Our target is a uniaxial stress of 2.9 GPa for TaNbCN (Pm), with a tolerance of 0.4 GPa. The quantity to vary is the strain along [100] under uniaxial stress. Calculations are done with PBEsol in Quantum ESPRESSO. The allowed settings are -3, -1.5, +1.5 and +3 %, and no others.

The first run is at +1.5 %. It gives 1.5 GPa. Physics helps here: more stretching needs more tensile stress. The current value is too low. So we move to +3 %. Its result is 2.9 GPa. The tolerance is met. The search took two runs.